The strain along [100] under uniaxial stress at which the mean nearest-neighbour distance of SrMnCO2 (Pmmm) reaches 2.0720 Å, within 0.0010 Å, is sought by calculations with PBEsol in VASP. Calculations are available for -1, 0, +1 and +2 % only.

At 0 %, the first run yields 2.0564 Å. It is known that stretching a crystal usually moves its atoms apart. As the current value is too low, +1 % is run next and gives 2.0642 Å. Linear estimation from the last two results gives about +2.0 %. At +2 %, the nearest setting available, 2.0720 Å is obtained. With this, the tolerance is satisfied. In total, three runs were made.